## Looking among crystals that contain germanium for a set transverse speed of sound

Which of 14 crystals that contain germanium has a transverse speed of sound of 4.93 km/s, to within 0.06 km/s? The transverse speed of sound is calculated with rigid-ion Morse in LAMMPS, one candidate at a time.

The table lists the volume per atom for each candidate, taken from earlier calculations.

```
candidate       structure  volume per atom (Å³)
Zr6TiGeO16             C2                 11.38
ZnGe2O5               P-1                 10.57
Ca2SiGeSn2O10          C2                 12.86
ZrGeO4           I4_1/amd                 11.81
Ca2Ge3O8             C2/m                 11.83
SiGeSn2O8            P2/m                 10.36
Zr3GeO8              R-3m                 10.54
MgZnGeO4       I2_12_12_1                 12.20
SiGeO4              F-43m                 18.86
SiGeSn2O8            P2_1                 10.35
MgGeO3               Pnma                  9.39
Ca2GeO4            P2_1/c                 14.46
ZrGeO4             P4/nbm                 10.38
Mg3ZnGe4O12            C2                 11.44
```

For crystals that contain germanium, earlier results link a larger volume per atom with a lower transverse speed of sound in most cases. That trend steers the choice of candidate. Starting with ZnGe2O5, the result is 3.50 km/s. Since the value is too low, MgGeO3 is chosen for its smaller volume per atom of 9.39 Å³. Its result is 4.96 km/s. The crystal matches the target of 4.93 km/s, so no further crystals need checking.